The strain along [001] under uniaxial stress giving ZrO2 (P2_1/c) a mean nearest-neighbour distance of 2.1063 Å (within 0.0005 Å) is sought. Each run uses rigid-ion Morse in LAMMPS 22 Jul 2025. Runs are available only at -1, 0, +1 and +2 %.

Start at 0 %. Result: 2.1099 Å. Above target, direction unknown from one point. Second run at −1 % gives 2.1116 Å. Estimate by straight line: +2.1 %. Next run at +2 %: 2.1019 Å. A line through the last two results gives about +0.6 %. Nearest setting is +1 %, result 2.1061 Å. The result is close enough to 2.1063 Å. Search ends.